Which of 8 crystals of space group P-6m2 that contain nitrogen has a density of 4.44 g/cm³, within 0.30 g/cm³? The density is calculated with r2SCAN+D3(BJ)-ATM in the unnamed plane-wave code, one candidate at a time. The mean atomic mass of each candidate is already known and listed below.

```
candidate    mean atomic mass (u)
TaNbN2                      75.47
ZnSnN2                      53.03
Al4B4As3PN4                 28.93
TaMo2N3                     69.15
ZnGeN2                      41.51
AlBPN                       20.69
ZnSiN2                      30.37
Nb4CN3                      53.21
```

Earlier results for crystals of space group P-6m2 that contain nitrogen show that those with a higher mean atomic mass mostly have a higher density. This guides the choice of candidates.

1. The first candidate is TaMo2N3. Its density comes out as 11.28 g/cm³.
2. The last value is too high. Choosing a lower mean atomic mass leads to ZnSiN2, with a mean atomic mass of 30.37 u, which gives 4.42 g/cm³.

This matches the target of 4.44 g/cm³ within the tolerance. The crystal sought has been found.